## Search of crystals of two elements for a set value of Debye temperature

Calculations with PET-OMat-S in UPET 0.3.1 are used to find, among 10 crystals of two elements, one whose Debye temperature is 247.2 K within 10.0 K. Candidates are taken one at a time.

Each candidate is listed below together with its mean atomic mass, which is already known.

```
candidate             mean atomic mass (u)
YbPt5 (P6/mmm)                      191.41
FeAu3 (Cu3Au type)                  161.69
ScSi3 (Cu3Au type)                   32.30
CaGe2 (R-3m)                         61.78
Nb2Ge (CdI2 type)                    86.15
CoRu (Cmcm)                          80.00
Al2Cu (antifluorite)                 39.17
MnS (rock salt)                      43.50
CrNi5 (Cmmm)                         57.58
SbAs3 (Pm)                           86.63
```

The choice is guided by earlier results for crystals of two elements: within that group, those with a higher mean atomic mass mostly show a lower Debye temperature.

For Al2Cu, the first candidate, the Debye temperature comes out at 426.2 K. Since the result exceeds the target, SbAs3 is chosen next for its higher mean atomic mass of 86.63 u. Its value is 246.5 K. This crystal matches the target within the tolerance and is the one sought.